Our target is a density of 6.084 g/cm³ for SiO2 (rutile), within 0.300 g/cm³. We vary the share of Si replaced by Hf and calculate each setting with LDA in VASP. We treat the settings as a discrete list: 0, 25, 50, 75 and 100 %. A run at any value outside this list is not possible.

At 50 %, our first run yields 7.551 g/cm³.

That is too high, and one run does not show which way to go, so we try 25 %. It gives 6.101 g/cm³. We are now within the tolerance, so no further run is needed. The search takes two runs in total.